Films with (0001) faces screened for a target surface energy

There are 10 films with (0001) faces to choose from. We look for one with a surface energy of 0.34 J/m², within 0.06 J/m². The surface energy is calculated with MEAM in LAMMPS, one candidate at a time.

For each candidate, the mean nearest-neighbour distance is already known from previous calculations. The table collects them.

| candidate | crystal structure | film | mean nearest-neighbour distance (Å) |
|---|---|---|---|
| Co(0001) | P6_3/mmc | 13.9 Å | 2.4725 |
| Cu(0001) | hcp | 4.1 Å | 2.4706 |
| MnFe2Ni9(0001) | P-3m1 | 12.1 Å | 2.4823 |
| Fe4CoNi2(0001) | R-3m | 17.2 Å | 2.4236 |
| Ti(0001) | hcp | 16.2 Å | 2.8993 |
| TiNi3(0001) | P6_3/mmc | 6.2 Å | 2.4965 |
| Ag(0001) | P6_3/mmc | 11.7 Å | 2.8454 |
| Pb(0001) | hcp | 17.9 Å | 3.4434 |
| TiPd3(0001) | P6_3/mmc | 4.5 Å | 2.7341 |
| Fe4Co(0001) | R-3m | 12.3 Å | 2.4168 |

Earlier results for films with (0001) faces show a trend. Those with a larger mean nearest-neighbour distance mostly have a lower surface energy. We use this to choose the next candidate.

We start with TiPd3(0001). The result is 2.02 J/m². Too high. We move to a larger mean nearest-neighbour distance and choose Ti(0001) (2.8993 Å). The result is 2.14 J/m². Against the rule of thumb, Ti(0001) moved the result away from the target. So the mean nearest-neighbour distance does not explain everything. The search continues. We are above the target. Next is Pb(0001), with a larger mean nearest-neighbour distance of 3.4434 Å. Its result is 0.35 J/m². The tolerance is met. We have found the crystal we were looking for.